A target mean nearest-neighbour distance among crystals that contain barium

We searched 15 crystals that contain barium for one with a mean nearest-neighbour distance of 2.59 Å, within 0.07 Å, computing the mean nearest-neighbour distance of each candidate in turn with MACE-MPA-0 in MACE 0.3.16. We already had the mean atomic mass of each candidate, listed here.

| candidate | structure | mean atomic mass (u) |
|---|---|---|
| Ba2SrHf3O9 | P4/mmm | 69.45 |
| BaSnO2 | R3m | 72.01 |
| Ba2MgWO6 | Fm-3m | 57.88 |
| Ba2GeTe2Se2 | P2_1/m | 108.63 |
| BaO2 | fluorite | 56.44 |
| Ba2TaSnO6 | P4/mmm | 67.03 |
| Ba3Ta2O8 | R-3m | 69.38 |
| BaEu3O4 | Pm-3m | 82.15 |
| BaTe | rock salt | 132.47 |
| BaPbS2O8 | Pmc2_1 | 44.72 |
| BaSr2Sn3O9 | Cmmm | 54.18 |
| BaZrAl2O6 | P4/mmm | 37.85 |
| BaLaZn2Ge2 | P-6m2 | 92.04 |
| Ba2Sn | Pnma | 131.12 |
| Ba4Si3GeO12 | P1 | 44.91 |

The choice is guided by earlier results for crystals that contain barium, in which a higher mean atomic mass mostly came with a larger mean nearest-neighbour distance.

The search began with Ba2GeTe2Se2, with a result of 2.73 Å. The value is above the target, and the next candidate therefore has a lower mean atomic mass. For BaLaZn2Ge2, with 92.04 u, the result is 2.82 Å. The outcome for BaLaZn2Ge2 runs against the rule of thumb, showing that the mean atomic mass does not account for everything. The search continued. Since the result is too high, we chose BaEu3O4, whose mean atomic mass is lower at 82.15 u, and obtained 2.62 Å. At 2.62 Å, BaEu3O4 meets the target, which completes the search.